Finding the biaxial strain in the (110) plane that gives VAlFe2 (Heusler) a target strain normal to the plane

We want the strain normal to the plane of VAlFe2 (Heusler) to come to -1.25 %, give or take 0.10 %, and we look for the biaxial strain in the (110) plane that does this. Each run is a PBE calculation in GPAW. The available settings are -2, -1, +1 and +2 %, and no others can be used for a run.

The starting run at -2 % comes out at 1.25 %. So far the result is too high. We know that a crystal that is stretched in a plane usually gets thinner across it, and this tells us which side to move to. The next setting is +1 %, and it gives -0.63 %. A linear estimate from the last two runs puts the target near +2.0 %. We run at +2 %, the closest available setting, and get -1.27 %. That is within the tolerance, and the search ends here.

The table below lists every run described above, in the order in which it was made.

```
strain (%)  normal strain (%)
-2                       1.25
1                       -0.63
2                       -1.27
```